The aim was to find the share of Si replaced by Sn for which the mean nearest-neighbour distance of SiGe (zinc blende) equals 2.5490 Å to within 0.0100 Å. To this end, SevenNet-0 calculations were run with SevenNet 0.13.0. Only the settings 0, 25, 50, 75 and 100 % can be used for the runs.

The first run, at 100 %, gave 2.6910 Å.

A value above the target was obtained in the first run, which used a setting at one end of the range. The search is therefore continued on the one remaining side, with 50 %. The result is 2.5047 Å.

As the results at 50 % and 100 % enclose the target, a run at 75 % was carried out next. The result was 2.5500 Å.

The target of 2.5490 Å is thus met within the tolerance, and the search is ended after three runs.